## Strain along [001] under uniaxial stress needed for a target volume per atom of CdTe (zinc blende)

The question is at which strain along [001] under uniaxial stress the volume per atom of CdTe (zinc blende) comes to 34.21 Å³, within 0.02 Å³. The runs use Stillinger-Weber in LAMMPS. The choice of setting is limited to -1.6, -0.8, 0, +0.8 and +1.6 %.

Start at 0 %. The run gives 34.43 Å³. The value is too high. We know that stretching a crystal usually gives it more volume. So we move to −1.6 %. The result is 34.22 Å³. This matches 34.21 Å³ within the tolerance. The search stops after two runs.